This search varies the biaxial strain in the (001) plane for Ta (bcc) until its strain normal to the plane comes within 0.20 % of −1.05 %. Each run uses PBEsol in Quantum ESPRESSO. Runs are possible only at -2, -1, +1 and +2 %.

The first run, at +2 %, gives −2.20 %. The current result is too low. It is known that a crystal that is stretched in a plane usually gets thinner across it. This points to −1 %, which gives 1.12 %. A straight line through the last two runs reaches the target near +1.0 %. The nearest available setting is +1 %, which gives −1.12 %. The result is close enough to the target of −1.05 %. The search stops here.